Target: a transverse strain of 0.222 % for Mo2Te3Se (P3m1), within 0.020 %. Setting varied: strain along [0001] under uniaxial stress. Each run is calculated with rVV10 in the unnamed code. Only the settings -2, -1, +1 and +2 % are supported for runs.

At -1 %, the first run yields 0.098 %. -2 % is chosen next because the value is too low and a crystal that is stretched in one direction usually shrinks across it. The calculation returns 0.212 %. With this result inside the tolerance, the workflow finishes after two runs.